Goal for ZnS (wurtzite): find the pressure at which its lattice parameter a reaches 3.6447 Å, within 0.0100 Å. We calculate this with LDA in CP2K 2026.2. The available settings are limited to 0, 2.5, 5 and 10 GPa, and the answer must be sought among these.

At 0 GPa the first run comes out at 3.7456 Å. With the value too high and knowing that pressure usually shortens the lattice parameters, we step over to 2.5 GPa. That run gives 3.7102 Å.

Drawing a straight line through the last two points puts the target near 7.1 GPa. So next is 5 GPa: 3.6789 Å. A straight line through the last two runs hits the target at about 7.7 GPa. The nearest available setting is 10 GPa, which gives 3.6239 Å. No setting hits the target. 5 GPa and 10 GPa are neighbours and their results bracket 3.6447 Å, yet both miss the tolerance. Best of the two is 10 GPa with 3.6239 Å. Interpolating linearly, the target would be reached at about 8.1 GPa.

Here are all the runs from above, in the order they were made:

| pressure (GPa) | a (Å) |
|---|---|
| 0 | 3.7456 |
| 2.5 | 3.7102 |
| 5 | 3.6789 |
| 10 | 3.6239 |